For Ga4Sb3P (P-43m), the strain along [111] under uniaxial stress giving a maximum zone-centre phonon frequency without LO shift of 309.5 cm⁻¹ within 1.0 cm⁻¹ is located with r2SCAN calculations in the unnamed code. Runs exist for -4.5, -3, -1.5 and 0 % and for no other setting.

The calculation at -4.5 % comes first and gives 337.3 cm⁻¹. With the first run at an end of the range and its value too high, the remaining candidates all lie on one side. -3 % comes next and yields 328.6 cm⁻¹. A linear estimate from the last two runs puts the target at about +0.3 %. The nearest setting available is 0 %, which gives 309.0 cm⁻¹. The target of 309.5 cm⁻¹ is thus met within tolerance, after three runs.

The following table collects all runs from the preceding description, in the order in which they were made.

| strain (%) | max. phonon at Γ, no LO shift (cm⁻¹) |
|---|---|
| -4.5 | 337.3 |
| -3 | 328.6 |
| 0 | 309.0 |